# A search over the strain along [001] under uniaxial stress for a given minimum direct gap of Sr3HfTi2O9 (P4/mmm)

Task: find the strain along [001] under uniaxial stress that gave Sr3HfTi2O9 (P4/mmm) a minimum direct gap of 2.081 eV, to within 0.006 eV. The calculations were done with PBEsol in VASP. Calculations were limited to the settings -2.4, -1.2, 0, +1.2 and +2.4 %.

The search started with a run at 0 %, which gave 2.062 eV.

As the first value was too low and its trend unknown, a second run was made at −1.2 %, which gave 2.094 eV.

The search stopped at the neighbouring settings −1.2 % and 0 %. Their results enclosed the target of 2.081 eV, yet neither came within the tolerance. Of the two, −1.2 % came closer, giving 2.094 eV. Interpolating in a straight line gave an estimate of about −0.7 %.